The target is a maximum zone-centre phonon frequency without LO shift of 308 cm⁻¹, within 10 cm⁻¹, among 13 crystals that contain sulfur. Each candidate is calculated separately with r2SCAN in the unnamed code.

Known values of mean atomic mass for the candidates:

```
candidate   structure  mean atomic mass (u)
GaInS2         P4/mmm                  62.2
AlCu2BS4          I-4                  36.6
CuInS2            R3m                  60.6
Mg2SeS            R3m                  39.9
ScCuS2          I-42d                  43.2
Lu3ScS4         Pm-3m                  87.3
Zn3PbS4          P3m1                  66.4
Ga2Cu2Te3S         C2                  85.2
Na5LiS6          Amm2                  26.2
CdHg4S5         I-4m2                 107.5
Ga4SeS3            Pm                  56.8
Zr3Te2S           R32                  93.5
ZnAu2SiS4      Pmn2_1                  77.0
```

In earlier results for crystals that contain sulfur, mean atomic mass and maximum zone-centre phonon frequency without LO shift mostly move in opposite directions, a higher mean atomic mass coming with lower values of maximum zone-centre phonon frequency without LO shift. The next candidate is chosen accordingly.

First comes AlCu2BS4, which gives 604 cm⁻¹.

This is more than the target, which points toward a higher mean atomic mass. Zr3Te2S, with 93.5 u, gives 254 cm⁻¹.

Linear estimate from the last two results: a mean atomic mass of about 84.7 u. Next is Ga2Cu2Te3S, nearest at 85.2 u, giving 301 cm⁻¹.

With 301 cm⁻¹, Ga2Cu2Te3S meets the target of 308 cm⁻¹ after three runs.